Screening crystals of space group Cmmm for a target transverse speed of sound

The aim of this numerical experiment is to find, among 10 crystals of space group Cmmm, one whose transverse speed of sound is 2.1 km/s within 0.1 km/s. The transverse speed of sound is calculated with SevenNet-0 in SevenNet 0.13.0, one candidate at a time.

The following table lists the mean nearest-neighbour distance of each candidate, as known from earlier calculations.

<table>
<tr><th>candidate</th><th>mean nearest-neighbour distance (Å)</th></tr>
<tr><td>HfGe2SnO8</td><td>1.95</td></tr>
<tr><td>TiMo</td><td>2.68</td></tr>
<tr><td>La3TiAl2O9</td><td>2.05</td></tr>
<tr><td>NbWSi4</td><td>2.66</td></tr>
<tr><td>BaSrAl8</td><td>2.84</td></tr>
<tr><td>TiGe2SnO8</td><td>1.94</td></tr>
<tr><td>YbPd4Pt</td><td>2.73</td></tr>
<tr><td>Sr2I2O</td><td>2.91</td></tr>
<tr><td>ZrGe2SnO8</td><td>1.95</td></tr>
<tr><td>Zn2SiO4</td><td>1.83</td></tr>
</table>

Among crystals of space group Cmmm, a larger mean nearest-neighbour distance has in earlier results mostly gone together with a lower transverse speed of sound. The search uses this to decide which candidate to try.

The first candidate is Sr2I2O, for which the transverse speed of sound comes out as 1.5 km/s. Because the last result is too low, we move to NbWSi4, whose mean nearest-neighbour distance of 2.66 Å is smaller. The calculation yields 2.9 km/s. From the last two results on a straight line, the target lies at about 2.80 Å in mean nearest-neighbour distance. The run on BaSrAl8 (2.84 Å) gives 2.1 km/s. Since the value falls inside the tolerance, the search ends here with this crystal as the one sought.